# Biaxial strain in the (001) plane required for a given mean nearest-neighbour distance of CuBSe2 (I-42d)

Calculations with HSE06, carried out in VASP 6.6.1, are used to find the biaxial strain in the (001) plane that brings the mean nearest-neighbour distance of CuBSe2 (I-42d) to 2.141 Å, within 0.001 Å. Runs exist for -4.5, -3, -1.5 and 0 % only.

A first calculation at 0 % returns 2.160 Å.

At this point the value is too high. From physics, stretching a crystal usually moves its atoms apart, so −3 % comes next, with a result of 2.140 Å. The search is complete after two runs, since the result lies within the tolerance.